Using VASP 6.6.1 with PBEsol, I searched for the biaxial strain in the (10-10) plane at which the volume per atom of Ta2Nb2CrN5 (P-6m2) comes to 10.546 Å³, within 0.030 Å³. For this check, the available settings are -1.2, 0, +1.2 and +2.4 %, so the answer has to come from one of those.

First run at 0 %: 10.173 Å³.

The value so far is too low. Since stretching a crystal usually gives it more volume, the next run goes to +1.2 %, which gives 10.353 Å³.

A linear estimate gives about +2.5 %. The closest available setting is +2.4 %, with 10.533 Å³.

Close enough to the target of 10.546 Å³. Done after three runs.

All runs described above are collected in the table below, in run order.

| strain (%) | volume per atom (Å³) |
|---|---|
| 0 | 10.173 |
| 1.2 | 10.353 |
| 2.4 | 10.533 |